## Finding the share of Cu replaced by Co that gives Cu (fcc) a chosen net spin moment per atom

We want the net spin moment per atom of Cu (fcc) to come to 1.66 μB, within 0.07 μB, and ask which share of Cu replaced by Co achieves this. The answer comes from PBE calculations in VASP. The choice is restricted to 25, 50, 75 and 100 %, since these are the only settings at which a run can be made.

At 25 %, the starting point, the result is 0.31 μB. An extreme setting was used first, and it produced a value below what we want. The search can only go one way from there. The next run, with 50 %, gives 0.85 μB. The last step went the right way but not far enough, so we go on to 75 %. This gives 1.29 μB. The last two points, joined by a straight line, reach the target at about 96 %. At 100 %, the nearest setting, the result is 1.64 μB. This is within the tolerance, and the search ends here after four runs.